The in-plane stress of Al2Ga2InSb5 (R3m) as a function of the biaxial strain in the (0001) plane

Using VASP 6.6.1 with PBE, we search for the biaxial strain in the (0001) plane at which the in-plane stress of Al2Ga2InSb5 (R3m) comes to 1.01 GPa within 0.20 GPa. Runs are only possible at the following settings: -2, -1, +1 and +2 %.

Our first run is at +2 % and gives 1.82 GPa. It is well established that more stretching needs more tensile stress. With the current value too high, the sensible next choice is +1 %, and it yields 0.95 GPa. Since this lies within the tolerance, no further runs are needed. If we interpolate between the runs, the point where the result equals 1.01 GPa lies near +1.07 %.